We search for the strain along [0001] under uniaxial stress at which the volume per atom of GaInSb2 (P3m1) reaches 31.27 Å³ within 0.04 Å³, using PBEsol calculations in VASP. The available settings are limited to -4.5, -3, -1.5 and 0 %.

At 0 %, the first calculation yields 31.57 Å³. So far the result is too high. From physics, stretching a crystal usually gives it more volume. This points to -3 %, and the run gives 31.06 Å³. The last two runs define a straight line that meets the target at about -1.8 %. We therefore calculate at -1.5 %, the nearest option, which gives 31.29 Å³. This value is within the tolerance, which ends the search.